**Finding the strain along [110] under uniaxial stress at which Cu3Ag3N2 (P-4m2) reaches a chosen volume per atom**

At what strain along [110] under uniaxial stress does the volume per atom of Cu3Ag3N2 (P-4m2) come to 17.032 Å³, within 0.004 Å³? Calculations with PBE in VASP will settle this. It is worth stating the constraint explicitly: the only settings available for runs are -1.5, -0.75, 0, +0.75 and +1.5 %.

The first run, at 0 %, gives 17.079 Å³. The value so far is too high. Since stretching a crystal usually gives it more volume, the next setting should lie on the side this indicates, and so we take -1.5 %, which gives 17.035 Å³. The result is close enough to the target of 17.032 Å³, and no further runs are needed.